I want to find the strain along [001] under uniaxial stress at which ZrTaCN (P4/mmm) has a volume per atom of 11.543 Å³, to within 0.010 Å³. The runs use PBEsol in CP2K. The calculations can be set up at -0.8, 0, +0.8 and +1.6 %, and at no other settings.

The first run, at +1.6 %, gives 11.571 Å³. The value so far is too high. Since stretching a crystal usually gives it more volume, the next run moves to 0 %, which gives 11.442 Å³. Between 0 % and +1.6 % the value passes the target, so +0.8 % is next. It gives 11.505 Å³. The available settings do not allow a result within the tolerance of the target. The two neighbours +0.8 % and +1.6 % bracket the target of 11.543 Å³, but both miss it. The better of them is +1.6 %, with 11.571 Å³. Drawing a straight line between their results, the target is reached at about +1.26 %.

The runs described so far are listed below in the order in which they were done.

\begin{tabular}{lr}
\hline
strain (\%) & volume per atom (Å³) \\
\hline
1.6 & 11.571 \\
0 & 11.442 \\
0.8 & 11.505 \\
\hline
\end{tabular}